The task is to find, among 8 crystals of two elements, one with an effective hole mass of 1.9 mₑ, to within 0.1 mₑ. Each candidate is calculated separately with r2SCAN+D3(BJ) in GPAW 26.7.0. All structures were first relaxed with r2SCAN. Only then were the listed properties calculated, with a different method. Earlier calculations give the minimum direct gap for every candidate, as listed below.

| candidate | minimum direct gap (eV) |
|---|---|
| K3Sb (Fm-3m) | 1.3 |
| Ag2S (Pn-3m) | 1.9 |
| Cs2S3 (Cmc2_1) | 1.7 |
| BiCl3 (P6_3/m) | 3.6 |
| Li2S (Pn-3m) | 3.6 |
| K3Bi (Fm-3m) | 0.8 |
| Li2S3 (Cmc2_1) | 2.3 |
| Cu2S (Pn-3m) | 1.7 |

For crystals of two elements, previous results suggest a simple guide: where the minimum direct gap is larger, the effective hole mass is mostly larger as well. The candidates are picked with this in mind.

For Ag2S, the first candidate, the calculated effective hole mass is 0.6 mₑ.

Because this is too low, we try BiCl3, which has a larger minimum direct gap (3.6 eV), and obtain 1.9 mₑ.

This is close enough to 1.9 mₑ, so this crystal is the answer to the search.